### Searching indium-doped crystals for a given change in volume per atom

To find which of 9 indium-doped crystals reaches a change in volume per atom of 1.3 % (within 0.1 %), I calculated candidates one after the other using CHGNet 0.3.0 in the chgnet package.

Here is the distance to the site's neighbours for each candidate, taken from earlier calculations:

```
candidate   crystal structure                                                                defect  mean distance to neighbours (Å)
Mg3ZnO4                  Pmm2  In-doped, +0.75% biaxial strain in the (010) plane, cell of 32 atoms                             2.12
BaSrTi2O6                P4mm                                            In-doped, cell of 40 atoms                             2.15
CdSe                 wurtzite                                            In-doped, cell of 36 atoms                             2.66
Si3Ge2                     Cm                                            In-doped, cell of 30 atoms                             2.60
MgZnF4                   Cmmm                                            In-doped, cell of 24 atoms                             2.13
Li2MgCdAg4               R-3m                                            In-doped, cell of 32 atoms                             2.89
LiHgP                     R3m     In-doped, +3% biaxial strain in the (111) plane, cell of 24 atoms                             2.62
Ga2SbAs                 P-4m2                                            In-doped, cell of 32 atoms                             2.73
FeBO3                    R-3c                                            In-doped, cell of 40 atoms                             2.18
```

To choose, I relied on what earlier results show for indium-doped crystals: where the distance to the site's neighbours is larger, the change in volume per atom is mostly smaller.

I started with In-doped BaSrTi2O6, which gave 3.0 %. Since the result was too high, I moved to a crystal with a larger distance to the site's neighbours, In-doped Si3Ge2 (2.60 Å), and got 2.0 %. That is too high, so the next candidate needed a larger distance to the site's neighbours: In-doped Ga2SbAs, with 2.73 Å. It gave 1.3 %. This one fits, and the search ended after three runs.